One at a time, 9 crystals of space group P4/mmm are calculated with PET-OMat-S in UPET until one has a shear modulus of 99 GPa, within 2 GPa. For each candidate, the mean nearest-neighbour distance is known from earlier calculations:

```
candidate   mean nearest-neighbour distance (Å)
Ru2SnPbO6                                 2.146
Pt4SiGe                                   2.497
GaInCo6N2                                 2.046
ZnAl3Pd12                                 2.747
Ta2SiN                                    2.402
Al6CoPtRh4                                2.579
K2RuMoO6                                  2.102
Fe2CoPd5                                  2.689
Zn2TeSe                                   2.784
```

For crystals of space group P4/mmm, earlier results link a larger mean nearest-neighbour distance to lower values of shear modulus in most cases, which guides the choice of candidate. The first candidate is Fe2CoPd5, with a shear modulus of 70 GPa. That is too low, so a crystal with a smaller mean nearest-neighbour distance comes next: Ta2SiN, with 2.402 Å. It gives 76 GPa. Too low. Moving to a smaller mean nearest-neighbour distance, the next candidate is K2RuMoO6 (2.102 Å), which yields 100 GPa. That meets the target of 99 GPa, and the search stops after three runs.